## Finding the share of Pb replaced by In that gives PbS (rock salt) its target lattice parameter a

The question for PbS (rock salt) is at which share of Pb replaced by In its lattice parameter a reaches 6.004 Å, within 0.003 Å. We answer it with PET-OMat-S calculations in UPET. The choice is restricted to the settings we can actually run, which are 0, 6.25, 12.5 and 25 %.

Starting point: 25 %, which gives 5.945 Å. Run one was already at the end of the range, and the value was too low. That leaves one direction to go, so the next run used 6.25 %. Result: 5.986 Å. That moved toward the target but fell short, so we push on to 0 % and get 6.003 Å. The search ends here after three runs: 0 % gives 6.003 Å, within tolerance of the target of 6.004 Å.